We search 13 crystals that contain carbon for one with a band gap of 0.87 eV, within 0.20 eV, computing candidates one by one with r2SCAN+rVV10 in the unnamed code. From earlier calculations, the mean nearest-neighbour distance of every candidate is already known:

| candidate | mean nearest-neighbour distance (Å) |
|---|---|
| ScGa3C3 (P6_3/mmc) | 2.08 |
| PH5C4SO4 (P-1) | 1.26 |
| ScAl3C3 (P6_3/mmc) | 2.06 |
| Ta2CN (Cmc2_1) | 2.23 |
| Si7Ge2C5 (R3m) | 1.96 |
| Te2C (CdI2 type) | 2.47 |
| Se2C (R-3c) | 1.69 |
| Te2C (Pbcn) | 1.91 |
| CO2 (R-3c) | 1.16 |
| YC2 (I4/mmm) | 1.68 |
| H5C4SNO4 (P-1) | 1.21 |
| ScTl3C3 (P6_3/mmc) | 2.34 |
| Te2C (Pa-3) | 1.91 |

Guiding the search is a trend seen earlier in crystals that contain carbon, whose members with a larger mean nearest-neighbour distance mostly show a smaller band gap.

A first run on ScGa3C3 yields 0.60 eV. The value lies below the target. Next is ScAl3C3, whose mean nearest-neighbour distance of 2.06 Å is smaller, and it gives 0.27 eV. This run on ScAl3C3 went the wrong way, showing that mean nearest-neighbour distance is not the only factor. We continue the search. With the result too low, we turn to Si7Ge2C5, which has a smaller mean nearest-neighbour distance (1.96 Å). Result: 0.00 eV. The rule of thumb fails for Si7Ge2C5, whose result moved away from the target. Mean nearest-neighbour distance is not everything, so we keep going. With the result too low, we turn to Se2C, which has a smaller mean nearest-neighbour distance (1.69 Å). Result: 2.31 eV. Too high. Moving to a larger mean nearest-neighbour distance, we try Te2C (Pbcn) (1.91 Å) and get 0.90 eV. That matches the target of 0.87 eV, and the search among crystals stops here.